For GaInP2 (Cm), the share of In replaced by Al is varied until the band gap comes to 0.82 eV within 0.01 eV. Runs use VASP 6.6.1 with r2SCAN+D3(BJ). All calculations use structures relaxed earlier with r2SCAN. Each run must use one of the following settings: 0, 33.3, 66.7 and 100 %.

Starting at 66.7 %, the result is 0.87 eV. This is too high, and one run does not show which way to go, so a second run is made at 33.3 %. It gives 0.84 eV.

A straight line through the last two runs reaches the target at about 11 %. The nearest available setting, 0 %, gives 0.82 eV. This is within the tolerance, so the search ends.